The aim is to find which of 14 crystals of three elements has a Debye temperature of 423 K, within 20 K. The Debye temperature is calculated for one candidate at a time with revPBE+D3(BJ) in CP2K 2026.2.

The candidates and their known mean atomic mass are as follows.

| candidate | structure | mean atomic mass (u) |
|---|---|---|
| AlInO3 | R32 | 38.0 |
| Al3As2P | P3m1 | 43.6 |
| B3SbAs2 | Imm2 | 50.7 |
| AlBSb2 | P-4m2 | 70.3 |
| MgCdO2 | P4/mmm | 42.2 |
| Al2AsP | R3m | 40.0 |
| Cd4TeSe3 | P-43m | 101.8 |
| CsPbBr3 | cubic perovskite | 116.0 |
| AgTeSe2 | I4/mmm | 98.4 |
| Zn2SeS | P-4m2 | 60.4 |
| Cd4Te3Se | P-43m | 113.9 |
| ZnSnP2 | I-42d | 61.5 |
| AlIn2Sb3 | P3m1 | 103.7 |
| Cd5TeSe4 | I-4m2 | 100.6 |

The candidates are crystals of three elements. For such crystals of three elements, earlier results link a higher mean atomic mass with a lower Debye temperature in most cases. The choice relies on this link. Starting with AlInO3, the result is 583 K. Above target. Next is AlBSb2, chosen for its higher mean atomic mass (70.3 u), with the result 350 K. Fitting a straight line to the last two points gives a target mean atomic mass near 60.2 u. Zn2SeS, with 60.4 u, is the nearest candidate left and gives 297 K. Against the trend, Zn2SeS moves the result away from the target. The search continues, with mean atomic mass treated as a guide rather than a rule. Since the value is below the target, a crystal with a lower mean atomic mass is chosen next. This is Al2AsP (40.0 u), which gives 459 K. Joining the two most recent results by a straight line indicates a mean atomic mass of about 44.5 u. Among those left, Al3As2P (43.6 u) lies nearest and gives 435 K. This crystal meets the target, which ends the search.